Screening crystals that contain fluorine for a target effective electron mass

Which of 9 crystals that contain fluorine has an effective electron mass of 2.8 mₑ, to within 0.1 mₑ? To answer this, candidates are calculated one after another with SCAN, using VASP 6.6.1. All calculations start from structures that had previously been relaxed with PBE.

Earlier calculations give the following values of the band gap for the candidates.

| candidate | band gap (eV) |
|---|---|
| Cs2IF (P4/mbm) | 3.6 |
| Cs4PdPtF12 (R-3m) | 2.2 |
| K4PdPtF12 (R-3m) | 2.2 |
| ScGaF6 (R-3) | 7.0 |
| Na4PdPtF12 (R-3m) | 2.1 |
| Li4PdPtF12 (R-3m) | 2.2 |
| PbIF (P4/nmm) | 2.5 |
| PbBrF (P4/nmm) | 2.9 |
| PbClF (P4/nmm) | 3.7 |

The choice among the candidates draws on earlier results for crystals that contain fluorine, in which those with a larger band gap mostly have a smaller effective electron mass. The search started from ScGaF6, for which the calculated effective electron mass is 1.0 mₑ. The result lies below the target. Accordingly, PbClF was selected, whose band gap of 3.7 eV is smaller. Its calculation yielded 0.5 mₑ. The result for PbClF did not follow the rule of thumb and moved away from the target. The band gap is therefore not the sole determinant, and the search continues. Because the result is too low, a candidate with a smaller band gap followed, namely Na4PdPtF12 with 2.1 eV. The calculated value is 2.8 mₑ. The result matches the target of 2.8 mₑ, so this is the crystal that was looked for.